This problem asks for the biaxial strain in the (001) plane that brings the volume per atom of LuS (rock salt) to 19.156 Å³, within 0.040 Å³. Each run is a PET-OMat-S calculation in UPET. Only the settings -0.75, 0, +0.75 and +1.5 % are available for the runs.

At 0 %, the first calculation yields 19.435 Å³. With the value too high, the choice of the next setting follows from physics: stretching a crystal usually gives it more volume. The run at -0.75 % gives 19.172 Å³. This lies within the tolerance of the target value, and no further runs are needed.